At which pressure does the Fermi velocity of CuIrWMo (Pmm2) reach 4.29 ×10⁵ m/s, within 0.02 ×10⁵ m/s? Calculations with PBEsol in GPAW 26.7.0 answer this. The geometries are those obtained by relaxing each crystal with r2SCAN. Runs can only be done at 0, 5, 10 and 20 GPa. Nothing in between is available.

We start at 0 GPa and obtain 4.11 ×10⁵ m/s. Run 1 was at an end of the available range. The value was too low. The search continues on the one remaining side. Setting 5 GPa gives 4.17 ×10⁵ m/s. Right direction, but too short a step. The run at 10 GPa, further on, yields 4.24 ×10⁵ m/s. The target is still ahead in the same direction. At 20 GPa, the result is 4.36 ×10⁵ m/s. Neither 10 GPa nor 20 GPa, adjacent among the available settings, gives a result within the tolerance, although their results enclose 4.29 ×10⁵ m/s. The closer of the two is 10 GPa with 4.24 ×10⁵ m/s. A linear estimate places the crossing at about 14.2 GPa.

The following table summarizes every run so far, in chronological order.

```
pressure (GPa)  mean Fermi velocity (×10⁵ m/s)
0                                         4.11
5                                         4.17
10                                        4.24
20                                        4.36
```